The aim was to find which of 10 films that contain antimony has an ionisation energy of 5.208 eV, within 0.020 eV. Candidates were calculated one after another using r2SCAN in GPAW.

For each candidate, the band gap has been calculated previously. The values are collected below.

| candidate | crystal structure | film | band gap (eV) |
|---|---|---|---|
| AlInSbP(11-20) | R3m | 8.6 Å | 1.40 |
| Ga2InSb3(100) | I-4m2 | 8.8 Å | 0.74 |
| Al3SbAs2(11-20) | P3m1 | 10.3 Å | 0.91 |
| Al4InSb4P(100) | I-4 | 19.2 Å | 0.82 |
| AlIn2SbAs2(100) | Imm2 | 4.4 Å | 1.65 |
| Al2SbAs(11-20) | R3m | 6.3 Å | 0.40 |
| In2SbAs(11-20) | P3m1 | 8.9 Å | 1.24 |
| CdSb(001) | Pbca | 8.5 Å | 1.04 |
| AlGa2Sb2As(11-20) | P3m1 | 4.2 Å | 1.69 |
| GaSb(10-10) | wurtzite | 11.2 Å | 0.67 |

For films that contain antimony, earlier results indicate that the ionisation energy is mostly higher where the band gap is larger. The choice of candidates follows this trend.

Al3SbAs2(11-20) was calculated first and gave an ionisation energy of 5.286 eV. To lower the result, the next candidate needed a smaller band gap. Al4InSb4P(100), with 0.82 eV, gave 5.198 eV. It is therefore the crystal that was looked for. The search required two runs.